The task is to find, among 13 crystals of three elements, one whose minimum optical phonon frequency is 129.52 cm⁻¹ to within 7.00 cm⁻¹. Each candidate is calculated in turn with PBEsol in CP2K. From earlier calculations we already know the bulk modulus of every candidate. These values are collected in the following table.

| candidate | structure | bulk modulus (GPa) |
|---|---|---|
| Al2AsP | R3m | 75.85 |
| Li2CdPt | F-43m | 75.88 |
| NiIrSi4 | P4/mmm | 178.26 |
| TaVC2 | P4/mmm | 331.55 |
| YInN2 | P3m1 | 111.73 |
| SrPtSn3 | I4mm | 64.86 |
| ScInN2 | P4/mmm | 192.39 |
| Ge2SnPb | P-4m2 | 40.81 |
| KPb2Br5 | I4/mcm | 18.84 |
| TaSi2B | P3m1 | 169.07 |
| PdSnBr6 | R-3 | 27.07 |
| In3IBr2 | P-6m2 | 18.09 |
| LuPdSb | half-Heusler | 102.65 |

For crystals of three elements, earlier results suggest that the minimum optical phonon frequency tends to be higher when the bulk modulus is higher. We let this guide the search. For the first candidate, SrPtSn3, we obtain a minimum optical phonon frequency of 48.79 cm⁻¹. The result is below the target. The next candidate should have a higher bulk modulus, so we take NiIrSi4 (178.26 GPa) and obtain 125.19 cm⁻¹. The result fits the target of 129.52 cm⁻¹, so this is the crystal we wanted. In all, the search took two runs.